Biaxial strain in the (001) plane needed for a given strain normal to the plane in AlGa2As2P (Pm)

Runs with GFN1-xTB in tblite are used to find the biaxial strain in the (001) plane at which AlGa2As2P (Pm) reaches a strain normal to the plane of -0.505 %. A deviation of up to 0.100 % is accepted. Runs are possible only at -2, -1, +1 and +2 %.

First run: at +2 %, the value is -1.039 %. The current value is too low. The next setting follows from physics, because a crystal that is stretched in a plane usually gets thinner across it. We choose -1 %. It yields 0.610 %. By a linear estimate, the target lies at about +1.0 %. The next run is at +1 %, the nearest available setting. It yields -0.524 %. The tolerance is met, so the search ends. It took three runs in total.

The table below lists all runs in the order they were made.

```
strain (%)  normal strain (%)
2                      -1.039
-1                      0.610
1                      -0.524
```